# Searching among crystals of space group P-6m2 that contain molybdenum for a given mean nearest-neighbour distance

Which of 14 crystals of space group P-6m2 that contain molybdenum has a mean nearest-neighbour distance of 2.6680 Å, within 0.0200 Å? To find out, the mean nearest-neighbour distance is calculated with PET-MAD-S 1.6 in UPET for one candidate at a time.

As a guide, the known mean atomic mass of each candidate is collected in the table that follows.

| candidate | mean atomic mass (u) |
|---|---|
| HfMo2N3 | 69 |
| Nb2MoN3 | 54 |
| W2Mo3N5 | 73 |
| La2MoGeN4 | 63 |
| Ta5MoN6 | 90 |
| Ta2MoN3 | 83 |
| Rh9Mo | 102 |
| Ru9Mo | 101 |
| NbMo3N4 | 55 |
| Mo2AsP | 74 |
| VMoN2 | 44 |
| Zr2Mo3N5 | 54 |
| WMo2N3 | 70 |
| Mo2SiP | 63 |

Within crystals of space group P-6m2 that contain molybdenum, earlier results show the mean nearest-neighbour distance mostly rising as the mean atomic mass does, so that a higher mean atomic mass points to a larger mean nearest-neighbour distance. This guides the selection.

Calculated first, HfMo2N3 has a mean nearest-neighbour distance of 2.2074 Å.

The result lies below the target. The next candidate therefore has a higher mean atomic mass, namely Rh9Mo at 102 u, and gives 2.6777 Å.

This crystal is the one sought, and the search ends after two runs.